The question addressed here is at which strain along [1-100] under uniaxial stress the transverse strain of B6O (R-3m) reaches 0.195 %, within 0.030 %. It is answered by PBEsol calculations in VASP 6.6.1. The available runs are restricted to -1.6, -0.8, +0.8 and +1.6 %, and no intermediate settings can be computed.

The first run, at -1.6 %, gives 0.257 %. The current value is too high. It is known that a crystal that is stretched in one direction usually shrinks across it. The search therefore moves to +0.8 %, which yields -0.124 %. The target lies between the results at -1.6 % and +0.8 %, so the next run is at -0.8 %, between the two. It gives 0.127 %. Neither -1.6 % nor -0.8 % gives a result within the tolerance, although they are neighbouring settings and the target, 0.195 %, lies between their results. The closest result is 0.257 %, for -1.6 %. A linear estimate places the target at about -1.22 %.